# The band gap across crystals that contain germanium: finding a match to a target

The task is to find, among 9 crystals that contain germanium, a crystal whose band gap is 2.96 eV to within 0.10 eV. Candidates are computed one by one with PBE+D3 in GPAW. The formation energy of each candidate is known from earlier calculations and is listed below.

\begin{tabular}{lr}
\hline
candidate & formation energy (eV/atom) \\
\hline
Li2ZnGe2O6 (P2) & -1.74 \\
MgGeN2 (R3m) & -0.44 \\
GeSeS (C2/m) & -0.23 \\
Li2ZnSiGeO6 (P2) & -2.04 \\
GeO2 (rutile) & -1.69 \\
CsGeI3 (cubic perovskite) & -1.15 \\
GeO2 (I4\_1/amd) & -1.62 \\
SiGeSn2 (P-4m2) & 0.09 \\
ZnGeN2 (R3m) & -0.07 \\
\hline
\end{tabular}

We choose with a rule drawn from earlier results for crystals that contain germanium: a higher formation energy mostly means a smaller band gap.

For the first candidate, GeSeS, the calculation gives 0.00 eV. That is too low, so next we take a crystal with a lower formation energy: Li2ZnGe2O6, whose formation energy is -1.74 eV/atom. It gives 2.75 eV. Since this falls short, we choose a candidate with a lower formation energy, namely Li2ZnSiGeO6 (-2.04 eV/atom). Its result is 3.42 eV. It is worth recording where this search finishes. The bounds on the formation energy are -2.04 eV/atom and -1.74 eV/atom, fixed by the results so far and by the guiding rule, and no untried crystal falls between them. The best we managed was 2.75 eV, for Li2ZnGe2O6, after three runs in total.